Screening of crystals that contain aluminium for minimum optical phonon frequency

Among 10 crystals that contain aluminium, a crystal is sought whose minimum optical phonon frequency equals 131.78 cm⁻¹, within 3.00 cm⁻¹. Each candidate is calculated in turn with PET-OMat-S in UPET 0.3.1.

For each candidate, the bulk modulus is known from earlier calculations and is given here.

| candidate | structure | bulk modulus (GPa) |
|---|---|---|
| AlFeNiIr | Pmmm | 187.95 |
| Al4CoAs4Se | R3m | 60.79 |
| Sc2AlP3 | Immm | 93.45 |
| Al2Ga2PN3 | Pm | 134.06 |
| Al3GaInP5 | R3m | 75.55 |
| AlRhRuMo | P4mm | 226.38 |
| TaNbAl12W2 | Pmmm | 131.24 |
| AlNiAgPt | Pmmm | 159.82 |
| Al6CuRuMo | I4mm | 103.63 |
| AlIn4Sb5 | Cm | 40.00 |

Guided by earlier results for crystals that contain aluminium, in which a higher bulk modulus mostly came with a higher minimum optical phonon frequency, the search picks its candidates accordingly. Calculation begins with AlFeNiIr, which gives 119.37 cm⁻¹. Too low a result leads to AlRhRuMo, a candidate with a higher bulk modulus (226.38 GPa). The calculation gives 131.80 cm⁻¹. With a result of 131.80 cm⁻¹, AlRhRuMo meets the target of 131.78 cm⁻¹, and the search ends after two runs.